Let's find a crystal among 10 crystals of space group Pm-3m that contain nitrogen whose maximum zone-centre phonon frequency without LO shift is 334.8 cm⁻¹, within 20.0 cm⁻¹. We run the unnamed code with r2SCAN on one candidate at a time. Here is the bulk modulus for each candidate, known from earlier calculations:

| candidate | bulk modulus (GPa) |
|---|---|
| NbSi3N4 | 200 |
| Ti4C3N | 274 |
| Sc3HfN4 | 234 |
| Sc3InN4 | 206 |
| La3ScN | 57 |
| Sc3TiN4 | 232 |
| Sc3ZrN4 | 229 |
| Ti3InN4 | 259 |
| La3YN | 53 |
| Y3MgN | 75 |

We can use a trend from earlier results: among crystals of space group Pm-3m that contain nitrogen, the bulk modulus and the maximum zone-centre phonon frequency without LO shift mostly rise together. So when the maximum zone-centre phonon frequency without LO shift should be higher, we pick a candidate whose bulk modulus is higher.

Starting with Ti3InN4, the maximum zone-centre phonon frequency without LO shift is 637.8 cm⁻¹. The result exceeds the target. The next choice, La3ScN, has a lower bulk modulus of 57 GPa and gives 226.1 cm⁻¹. As the result falls short of the target, Y3MgN, with a higher bulk modulus of 75 GPa, is calculated next and gives 327.9 cm⁻¹. So this crystal is the one we wanted, and we are done.